# Tuning the mean nearest-neighbour distance of Bi3SbTe4Se2 (single layer) by biaxial strain in its plane

Goal: find the biaxial strain in its plane that brings the mean nearest-neighbour distance of Bi3SbTe4Se2 (single layer) to 2.9742 Å within 0.0009 Å, using PBEsol calculations in GPAW 26.7.0. Only the following settings can be run: -0.75, 0, +0.75 and +1.5 %.

My first setting was 0 %, which gives 2.9617 Å.

The value so far is too low. Since stretching a crystal usually moves its atoms apart, I moved to +1.5 %, which gave 2.9737 Å.

That is within tolerance, so I stopped there.